### Setting the lattice parameter c of ZrHfZn2 (P4mm) by share of Hf replaced by Nb

We need the share of Hf replaced by Nb that brings the lattice parameter c of ZrHfZn2 (P4mm) to 7.97 Å, within 0.01 Å. Runs are made with PBE in GPAW. We can run at 0, 33.3, 66.7 and 100 % and at no other setting.

At 100 %, the first calculation gives 8.09 Å.

Too high on the first run, which used an end setting. The remaining settings all lie on one side. Next: 33.3 %. Result: 7.96 Å. The result is close enough to 7.97 Å. The search ends here, after two runs.